The objective is a minimum direct gap of 2.46 eV for AlAs (zinc blende), to within 0.01 eV, by adjusting the biaxial strain in the (001) plane. Each run is a G0W0@LDA calculation in ABINIT. Structural relaxation was carried out in advance with PBE, not with the method used for the values reported here. Calculations are available only at the following settings: -3, -2, -1 and 0 %.

The search begins at −1 %, which gives 2.37 eV. The result lies below the target. To establish the direction, a second run is carried out at −2 %, which yields 2.42 eV. A straight line through the last two runs reaches the target at about −2.8 %. The nearest available setting is −3 %, which gives 2.46 eV. This is within the tolerance of the target, and the search ends.